## Target density: a search among crystals that contain hydrogen

Which of 9 crystals that contain hydrogen has a density of 3.088 g/cm³, within 0.100 g/cm³? The density is calculated for one candidate at a time, with PBE in VASP.

Known mean atomic mass of each candidate:

```
candidate        mean atomic mass (u)
ScHBr2 (P4/mmm)                  51.4
InH (R-3m)                       57.9
Li2H (Cmc2_1)                     5.0
Rb2ZrH4 (Cmmm)                   38.0
Li2H (I4_1/amd)                   5.0
K3TaH6 (Fm-3m)                   30.4
Na16H (P1)                       21.7
ZrH4 (Pmmm)                      19.1
CaH (NiAs type)                  20.5
```

Earlier results for crystals that contain hydrogen show a trend. Those with a higher mean atomic mass mostly have a higher density. This guides the choice of the next candidate.

The search starts with Na16H, which gives 1.012 g/cm³. The value is too low, so the search moves to a higher mean atomic mass. ScHBr2 has 51.4 u, and its result is 3.121 g/cm³. This crystal fits. The search is complete after two runs.